Among 14 crystals of space group R3m, which one comes to a maximum zone-centre phonon frequency without LO shift of 553.78 cm⁻¹, within 30.00 cm⁻¹? To find out, PBEsol calculations are run in the unnamed plane-wave code, one crystal at a time.

From previous calculations, the mean nearest-neighbour distances of the candidates are:

| candidate | mean nearest-neighbour distance (Å) |
|---|---|
| In5AsP3N | 2.44 |
| Hg5Te2Se3 | 2.68 |
| WMoN | 2.14 |
| Fe3PO7 | 1.74 |
| VWCO | 2.05 |
| AlInAs2 | 2.50 |
| GaIn4AsP4 | 2.50 |
| Si2C3 | 1.73 |
| Zr3CN | 2.26 |
| Al4GaBiAs4 | 2.48 |
| In4SbAsP2 | 2.59 |
| AlGa3InSb5 | 2.66 |
| Si2Ge3 | 2.39 |
| MgZn4SeS4 | 2.34 |

To choose among the candidates, we use what earlier results show for crystals of space group R3m: a larger mean nearest-neighbour distance mostly comes with a lower maximum zone-centre phonon frequency without LO shift.

We start with Si2C3. Its maximum zone-centre phonon frequency without LO shift comes out as 1107.43 cm⁻¹. Too high, so a larger mean nearest-neighbour distance is wanted next. MgZn4SeS4, with 2.34 Å, gives 387.20 cm⁻¹. The linear estimate from the last two results is a mean nearest-neighbour distance of about 2.20 Å. The closest remaining candidate is Zr3CN (2.26 Å). It gives 562.77 cm⁻¹. That is within tolerance: Zr3CN gives 562.77 cm⁻¹. The search is finished after three runs.